### Finding the biaxial strain in the (110) plane at which BaMoO3 (cubic perovskite) has the desired in-plane stress

At what biaxial strain in the (110) plane does the in-plane stress of BaMoO3 (cubic perovskite) reach 6.00 GPa, within 0.70 GPa? This is determined by calculations with vdW-DF-C09 in SIESTA 5.4.2. The runs are restricted to the settings -2, -1, +1 and +2 %. Intermediate values cannot be computed.

Starting at +1 %, the result is 3.31 GPa.

As more stretching needs more tensile stress, and the present result is too low, the setting +2 % lies on the appropriate side. Its run gives 6.46 GPa.

With 6.46 GPa at +2 %, the target of 6.00 GPa is met after two runs.